Strain along [0001] under uniaxial stress as a control on the mean nearest-neighbour distance of Si5SnC6 (P3m1)

We search for the strain along [0001] under uniaxial stress that brings the mean nearest-neighbour distance of Si5SnC6 (P3m1) to 1.913 Å within 0.002 Å, using PBEsol in VASP. Runs are available at 0, +1.5, +3 and +4.5 % and at no other setting.

We start at +4.5 % and obtain 1.937 Å.

With the value too high, the study turns to the side that the physics favours, because stretching a crystal usually moves its atoms apart. It runs +3 % and obtains 1.930 Å.

From the last two runs, a linear estimate puts the target at about −0.6 %. The run at 0 %, the nearest available setting, returns 1.897 Å.

Drawing a straight line through the last two results places the target near +1.5 %. We take +1.5 %, the nearest setting we can use, and obtain 1.914 Å.

The value is close enough to the target, so the search concludes after four runs.